The question is what strain along [110] under uniaxial stress brings the volume per atom of ReO3 (ReO3 type) to 13.129 Å³, give or take 0.005 Å³. It is settled by PET-OMAD-S calculations in UPET 0.3.1. Calculations are limited to -2.25, -1.5, -0.75 and 0 %.

The search begins at -2.25 %, which gives 13.062 Å³. The value so far is too low. Since stretching a crystal usually gives it more volume, the next setting is -0.75 %, on the side this points to. It gives 13.130 Å³.

That is within the tolerance, so the search ends here. An interpolation between the runs gives about -0.772 % for exactly 13.129 Å³.